The question is at which share of K replaced by Na the density of states near the Fermi level of K (bcc) reaches 0.457 states/eV per atom, within 0.010 states/eV per atom. Calculations with PBEsol in VASP 6.6.1 answer it. Calculations can be performed at 0, 25, 50, 75 and 100 % and at no other setting.

A first run at 50 % gives 0.589 states/eV per atom. The value is too high. A single run cannot show the direction. So a second run is made at 0 %, giving 0.759 states/eV per atom. The last two results define a straight line. It meets the target near 89 %. The next run is at 100 %, the nearest available setting, and gives 0.463 states/eV per atom. This lies within the tolerance. The search ends after three runs.